We look for the biaxial strain in the (0001) plane that brings the density of GaAgO2 (R-3m) to 7.316 g/cm³, with a tolerance of 0.010 g/cm³, using PBEsol calculations in Quantum ESPRESSO 7.5. The set of available settings is limited to 0, +0.75, +1.5 and +2.25 %.

At +0.75 %, the first calculation gives 7.232 g/cm³. At this stage the value is too low. We know that stretching a crystal usually lowers its density, so we move to 0 % and obtain 7.320 g/cm³. That is within the tolerance, so the search finishes after two runs. By interpolation between the runs, the setting for exactly 7.316 g/cm³ is about +0.034 %.